Screening crystals of three elements by maximum zone-centre phonon frequency without LO shift

This search uses PBEsol in ABINIT 10.8.3 to calculate the maximum zone-centre phonon frequency without LO shift of 14 crystals of three elements, one at a time, until one comes to 802 cm⁻¹ within 20 cm⁻¹.

For every candidate, the mean atomic mass is known in advance, as the table shows.

```
candidate         structure  mean atomic mass (u)
GaAlP2                P-4m2                  39.7
AlInO3                  R3c                  38.0
Sc2Ti2O7              Fd-3m                  27.1
SrSb2O6               P-31m                  47.5
Y3AlO                 Pm-3m                  61.9
Hg2SeS               P6_3mc                 128.1
Al4AsP3                 R3m                  34.5
MgCuSn         half-Heusler                  68.9
ScInN2               P4/mmm                  46.9
Li3ICl2              I4/mmm                  36.4
ZnCdTe2                P3m1                 108.2
CsCdF3     cubic perovskite                  60.5
K2PdC2                P-3m1                  41.7
Cd2SeS                P-4m2                  84.0
```

In earlier results for crystals of three elements, a lower maximum zone-centre phonon frequency without LO shift mostly came with a higher mean atomic mass, so the mean atomic mass serves as a guide.

The search opens with Hg2SeS, and the result is 264 cm⁻¹. That is too low, so a crystal with a lower mean atomic mass is next: ZnCdTe2, whose mean atomic mass is 108.2 u. It gives 174 cm⁻¹. The result for ZnCdTe2 moved away from the target, against the rule of thumb, so mean atomic mass is not all that counts. The search goes on. Since the value falls short, we turn to Y3AlO, with a lower mean atomic mass of 61.9 u. The result is 431 cm⁻¹. Too low, so the next pick has a lower mean atomic mass. That is Li3ICl2, at 36.4 u, and it comes out at 342 cm⁻¹. Contrary to the rule of thumb, Li3ICl2 moved the result away from the target. Other factors besides mean atomic mass are at work, so the search continues. Since the value falls short, we turn to Sc2Ti2O7, with a lower mean atomic mass of 27.1 u. The result is 816 cm⁻¹. This crystal meets the target, so the search is done.